**Searching crystals that contain strontium for a target formation energy**

Looking among 11 crystals that contain strontium for a formation energy of -1.09 eV/atom within 0.10 eV/atom. Formation energy is calculated for one candidate at a time, with revPBE in SIESTA 5.4.2.

Each candidate with its known mean atomic mass:

```
candidate            mean atomic mass (u)
SrAg4Sb2 (R-3m)                    108.95
Ba3Sr3Pb2S2 (P-4m2)                115.34
Sr3Ca (Cu3Au type)                  75.73
Sr3Hf2O7 (I4/mmm)                   60.99
SrTaZnO4 (I4mm)                     56.85
SrYPt4C4 (F222)                    100.49
Sr2ZrHfN4 (C2/m)                    62.62
Sr2HfMoN4 (C2/m)                    63.21
Sr3Mo2O7 (I4/mmm)                   47.23
BaSrZrTiO6 (Pmmm)                   46.00
SrTiO3 (P6_3/mmc)                   36.70
```

Earlier results for crystals that contain strontium show that those with a higher mean atomic mass mostly have a higher formation energy. This guides the choice.

The first candidate, Sr3Mo2O7, gives -2.44 eV/atom. That is too low, so the next candidate has a higher mean atomic mass: Sr3Ca, with 75.73 u. It gives 0.01 eV/atom. Linear estimate from the last two results: mean atomic mass about 62.93 u. Closest remaining is Sr2HfMoN4, at 63.21 u, giving -1.04 eV/atom. This is the crystal sought, found after three runs.